I used PBEsol in VASP to find which of 9 crystals of space group I-42d reaches an effective hole mass of 0.72 mₑ. The tolerance was 0.02 mₑ, and each run covered one candidate.

The minimum direct gap of every candidate is already known from earlier calculations. I have listed them below.

| candidate | minimum direct gap (eV) |
|---|---|
| CaSiAs2 | 1.18 |
| MgSiAs2 | 1.06 |
| CdSiAs2 | 0.58 |
| KInS2 | 1.91 |
| CaTiN2 | 2.62 |
| ZnGeN2 | 1.60 |
| CdSnP2 | 0.36 |
| BeSiAs2 | 0.90 |
| SrSiAs2 | 0.79 |

I went by a trend seen in earlier results for crystals of space group I-42d. Those with a larger minimum direct gap mostly have a larger effective hole mass.

The search began with MgSiAs2. That gives 0.22 mₑ. Too low, so I picked KInS2, whose minimum direct gap is larger at 1.91 eV. Its result is 0.72 mₑ. That settles it, after two runs in total.